Among 13 crystals that contain rhodium, the search is for one with a longitudinal speed of sound of 5.27 km/s within 0.07 km/s, using PET-OMat-S calculations in UPET, one candidate at a time. The following table gives the mean atomic mass of each candidate, which is already known.

```
candidate,mean atomic mass (u)
Al5CoNi2Rh2 (C2/m),51.7
Al2RhRu (P4/mmm),64.5
CoRhRu (I4mm),87.6
Nb3AlRhMo3 (Pmm2),87.1
Co3RhRu (Cm),76.2
Ag3Rh (P-6m2),106.6
Al4Pt3Rh (R3),99.5
NbGaRhRu (P4mm),91.7
Co4NiRh (P3m1),66.2
AlRhRu (I4mm),77.0
Al5CoRh4 (P4/m),60.5
Al3NiRhRu (P4mm),57.3
Sc4Fe3CoRh4 (P2/m),68.2
```

For crystals that contain rhodium, earlier results point to a link: a higher mean atomic mass usually comes with a lower longitudinal speed of sound. The search uses this as a guide.

1. The first candidate is CoRhRu, with a longitudinal speed of sound of 6.01 km/s.
2. Since the result is above the target, the next candidate has a higher mean atomic mass. The choice is Ag3Rh (106.6 u), which gives 3.99 km/s.
3. Linear estimation from the last two results suggests a mean atomic mass of about 94.6 u. With 91.7 u, NbGaRhRu is the nearest candidate left. It yields 5.24 km/s.

Its value matches the target of 5.27 km/s within the tolerance, so the search ends here.